**Ge3N4 (P6_3/m): the strain along [1-100] under uniaxial stress that gives a wanted volume per atom**

Using VASP 6.6.1 and PBEsol, we sought the strain along [1-100] under uniaxial stress at which the volume per atom of Ge3N4 (P6_3/m) comes to 12.47 Å³, with a tolerance of 0.01 Å³. Runs are available only at 0, +1.2, +2.4 and +3.6 %.

The first run, at 0 %, gives 12.36 Å³. So far the result is too low, and stretching a crystal usually gives it more volume. The search therefore moves to +1.2 %, with 12.41 Å³. From a straight line through the last two runs, the estimate is +2.6 %. The run at +2.4 %, nearest to it, gives 12.47 Å³. That matches 12.47 Å³ within tolerance, so the search stops here, after three runs.

Every run, listed in the order it was made:

| strain (%) | volume per atom (Å³) |
|---|---|
| 0 | 12.36 |
| 1.2 | 12.41 |
| 2.4 | 12.47 |